Screening of crystals of space group P-62m that contain germanium for a chosen density of states near the Fermi level

Calculations with PBEsol (CP2K) were run on one candidate after the other to find which of 8 crystals of space group P-62m that contain germanium has a density of states near the Fermi level of 0.148 states/eV per atom, with a tolerance of 0.005 states/eV per atom. All crystal structures were relaxed beforehand with r2SCAN. The mean atomic mass is already known for every candidate and is listed below.

```json
[
  {"candidate": "TiRuGe", "mean atomic mass (u)": 74},
  {"candidate": "HfRhGe", "mean atomic mass (u)": 118},
  {"candidate": "TiPdGe", "mean atomic mass (u)": 76},
  {"candidate": "YAgGe", "mean atomic mass (u)": 90},
  {"candidate": "TiVGe", "mean atomic mass (u)": 57},
  {"candidate": "TiNiGe", "mean atomic mass (u)": 60},
  {"candidate": "Zr3Ti3SiGe2", "mean atomic mass (u)": 66},
  {"candidate": "ZrTiGe", "mean atomic mass (u)": 71}
]
```

Among crystals of space group P-62m that contain germanium, a higher mean atomic mass has mostly gone with a lower density of states near the Fermi level in earlier results, and the choice of candidates follows this trend. For ZrTiGe, the first candidate, the result is 0.652 states/eV per atom. The value lies above the target. The search therefore moves to YAgGe, whose mean atomic mass of 90 u is higher, and obtains 0.151 states/eV per atom. The search thus ends with this crystal, which meets the target within the tolerance.